## Solution: a crystal among crystals of four elements with a set minimum direct gap

Among 9 crystals of four elements, we look for one with a minimum direct gap within 0.20 eV of 0.80 eV. Calculations with vdW-DF3-opt1 in Quantum ESPRESSO 7.5 are run for one candidate at a time. The geometry of each crystal was taken from a previous relaxation with HSE06+D3.

We already know the mean atomic mass of each candidate. The values are these:

\begin{tabular}{lr}
\hline
candidate & mean atomic mass (u) \\
\hline
In2Bi2Te3S3 (Pm) & 112.66 \\
Y2Bi2Te3S3 (Pm) & 107.48 \\
Bi2Sb2Te3S3 (Pm) & 114.05 \\
Al2Bi2Te3S3 (Pm) & 95.09 \\
H4CSN2 (P2\_1/c) & 9.51 \\
Mg2Ga2Te2S3 (P-3m1) & 59.94 \\
Mg2In2Te2S3 (P-3m1) & 69.96 \\
Mg2Sc2Te2S3 (P-3m1) & 54.43 \\
SiH9C3Cl (P2\_1/m) & 7.76 \\
\hline
\end{tabular}

For crystals of four elements, earlier results show that mean atomic mass and minimum direct gap mostly move in opposite directions: a higher mean atomic mass usually means a smaller minimum direct gap. The choice follows from this.

The search starts with Bi2Sb2Te3S3, which gives 0.21 eV. The result is below the target. We therefore turn to a crystal with a lower mean atomic mass, namely Al2Bi2Te3S3 (95.09 u), and obtain 0.63 eV. The search is therefore complete after two runs, and this crystal is the answer.